# The density of HfTa2NbC4 (Cmmm) as a function of strain along [100] under uniaxial stress

Calculations with PBE in VASP are used to answer one question: at which strain along [100] under uniaxial stress does HfTa2NbC4 (Cmmm) reach a density of 12.493 g/cm³, within 0.020 g/cm³? Only a fixed set of settings can be run: -3, -1.5, 0, +1.5 and +3 %.

At 0 %, the starting point, the value comes out as 12.285 g/cm³. Here the result is too low. Since stretching a crystal usually lowers its density, we can tell where to look rather than guess. The next run uses −3 %, and it yields 12.487 g/cm³. This meets the target of 12.493 g/cm³ within the tolerance. The search took two runs.